Sought here is a crystal among 8 crystals of space group I-42m with a lattice parameter a of 5.55 Å, within 0.03 Å. Values come from SG4 in VASP, one candidate at a time.

Known values of mean atomic mass for the candidates are as follows.

```
candidate	mean atomic mass (u)
In4GeSb2Te	113
Ag2HgSnSe4	106
ZnCu2GeSe4	73
In4GeBi2Te	135
Cu2HgSnSe4	95
Cu2ZnSnSe4	78
GaAgHg2Te4	136
Zn2GaAgTe4	102
```

For crystals of space group I-42m, a higher mean atomic mass has mostly gone with a larger lattice parameter a in earlier results. The choice is guided by that.

With In4GeSb2Te as the starting point, the result is 6.43 Å. Since the result exceeds the target, ZnCu2GeSe4 follows, with a lower mean atomic mass of 73 u, and yields 5.56 Å. With a result matching 5.55 Å, this crystal is the one looked for. It took two runs.